Finding a crystal with a given band gap among crystals that contain silicon

The question is which of 10 crystals that contain silicon has a band gap of 4.0 eV within 0.1 eV. To answer it, we calculate the band gap with LDA in CP2K 2026.2, taking the candidates one by one. Before these calculations were made, the crystal structures had been relaxed with a different method, PBE. The table below lists the mean atomic mass of every candidate, which is known in advance.

```
candidate	structure	mean atomic mass (u)
TiVSi2Ge2	F222	50.0
RbGaSiO4	P6_3	35.3
Si2Ge	Cm	42.9
NiSi2	fluorite	38.3
Si7Ge3	Cm	41.4
Si4Ge3Sn	P3m1	56.1
AlNi12SiGe2	I4/mmm	56.5
RbInSiO4	P6_3	41.8
TiSi3SnC3	P3m1	35.9
MgSiN2	Pna2_1	20.1
```

Earlier results for crystals that contain silicon show that those with a higher mean atomic mass mostly have a smaller band gap, and this guides our choice among the candidates.

The search opens with TiSi3SnC3, whose calculated band gap is 0.0 eV. Since the value is too low, the search turns to a lower mean atomic mass, choosing MgSiN2 (20.1 u). It gives 4.0 eV. With this result inside the tolerance, we have found the crystal we were looking for.